Search for an effective hole mass target among crystals of three elements

Which of the 11 crystals of three elements has an effective hole mass of 2.3 mₑ, to within 0.1 mₑ? Calculations with PBE in VASP answer this, taking one candidate at a time. For each candidate, the band gap is available from earlier calculations. The values are these:

```
candidate  structure  band gap (eV)
CsReSe4     I4_1/amd          0.565
AlP3O9            Cc          5.609
Sc2SO2        I4/mmm          1.737
SnSiO4          Pnc2          2.077
YAlN2           Ima2          1.459
GaBAs2         P-4m2          0.427
Si4Ge5Sn        Imm2          0.308
Al5BiSb4         R3m          0.703
Mg2Pb3Se5     I4/mmm          0.723
YNbO4         Pmc2_1          2.898
Sc2Si2O7        C2/m          4.295
```

For crystals of three elements, earlier results indicate that the effective hole mass is mostly larger where the band gap is larger. The search uses this as a guide. The first candidate is AlP3O9, with an effective hole mass of 3.0 mₑ. The value is above the target, which calls for a smaller band gap. Sc2Si2O7, at 4.295 eV, gives 3.2 mₑ. Deviation: the result for Sc2Si2O7 lies further from the target, although its band gap suggested otherwise. The band gap is not decisive by itself. The search is continued. Since the value lies above the target, SnSiO4 is chosen for its smaller band gap of 2.077 eV. It yields 1.9 mₑ. A linear estimate gives about 2.759 eV for the band gap required. Among the candidates not yet calculated, YNbO4 is closest at 2.898 eV. Its result is 2.3 mₑ. With this result the crystal matches the target of 2.3 mₑ within the tolerance, and the search stops.